At which biaxial strain in the (001) plane does the volume per atom of CoGe (P2_13) reach 12.353 Å³, within 0.020 Å³? I answer this with PET-OMat-S calculations in UPET. For this exercise, runs are possible at -3.6, -2.4, -1.2 and 0 % only.

Starting at 0 %, I obtain 12.490 Å³. With the value too high, I look at what we know: stretching a crystal usually gives it more volume. This points me to −1.2 %, and that run gives 12.349 Å³. This is within the tolerance of the target, so I stop here after two runs.